Selecting one of the crystals of space group I-4 by formation energy

Using GPAW with PBEsol, the formation energy is calculated for candidates from 12 crystals of space group I-4, one at a time, until one reaches -2.49 eV/atom within 0.09 eV/atom. Each candidate's mean atomic mass is known beforehand and is given in the table below.

| candidate | mean atomic mass (u) |
|---|---|
| SrCaHfIrO6 | 59.44 |
| ZnAl2S4 | 35.37 |
| AgMo2BiO8 | 53.06 |
| ZnIn2S4 | 60.47 |
| Mg5Te4Se | 71.09 |
| CdGePbSe4 | 101.16 |
| YTaSi2O8 | 37.83 |
| LiGa2AgTe4 | 95.58 |
| ZnGa2S4 | 47.58 |
| In2CuTe4 | 114.80 |
| ScZnCdCuS4 | 51.82 |
| ZrSi2GeO8 | 29.00 |

For crystals of space group I-4, previous results indicate that the formation energy is mostly higher where the mean atomic mass is higher, and the search makes use of this. In2CuTe4 is taken first, and its formation energy is -0.19 eV/atom. The result lies above the target. The next choice, ZnGa2S4, has a lower mean atomic mass of 47.58 u and gives -0.75 eV/atom. With the value above the target, a candidate with a lower mean atomic mass is needed, and ZrSi2GeO8 (29.00 u) gives -2.51 eV/atom. With this the search is complete after three runs: this is the crystal required.